We search for the biaxial strain in the (100) plane that brings the band gap of TaNbAl2O8 (Cm) to 3.801 eV. The tolerance is 0.010 eV. All runs use revTPSS in VASP 6.6.1. The geometries used here were relaxed with r2SCAN first. Calculations can be done for -3, -2, -1 and 0 % and for no other setting.

The search begins with a run at −1 %, which gives 3.866 eV. This is too high. One run does not show which way to go. A second run at −3 % gives 4.005 eV. Drawing a straight line through the last two results gives about −0.1 %. The nearest setting we can use is 0 %. There the value is 3.795 eV. The result lies within the tolerance. No further runs are needed.

Here are the runs described above, listed in the order made.

```
strain (%)  band gap (eV)
−1                  3.866
−3                  4.005
0                   3.795
```